## Pressure and the band gap of BaO (NiAs type)

For BaO (NiAs type), the pressure is sought at which the band gap equals 2.846 eV, with a tolerance of 0.007 eV. The values are obtained from calculations with r2SCAN in VASP 6.6.1. Results can be obtained at 0, 4, 8, 12 and 16 GPa, and at no other settings.

A first calculation is carried out at 0 GPa and returns 2.895 eV. At the limit of the range the value obtained was higher than required. The search therefore moves inward to 4 GPa, for which the calculation gives 2.891 eV. The last run approached the target but did not reach it. Continuing in the same direction, a calculation at 12 GPa returns 2.804 eV. Drawing a straight line through the two most recent runs gives an estimate of about 8.1 GPa. Of the available settings, 8 GPa lies nearest, and the run there gives 2.848 eV. With this result the target of 2.846 eV is met within the tolerance, and the search is complete.